We search for the pressure that brings the volume per atom of SiGeO4 (Ima2) to 20.91 Å³ within 0.30 Å³, using PBE in Quantum ESPRESSO. Runs are available at 0, 1.5, 3 and 6 GPa and at no other setting.

The search begins at 6 GPa, which gives 15.30 Å³. With the value too low, the study turns to the side that the physics favours, because pressure lowers the volume per atom. It runs 1.5 GPa and obtains 16.82 Å³. Since the last step goes the right way but stops short, we move on to 0 GPa and get 20.95 Å³. The result lies within the tolerance, which ends the search after three runs. An interpolation between the runs places exactly 20.91 Å³ at about 0.01 GPa.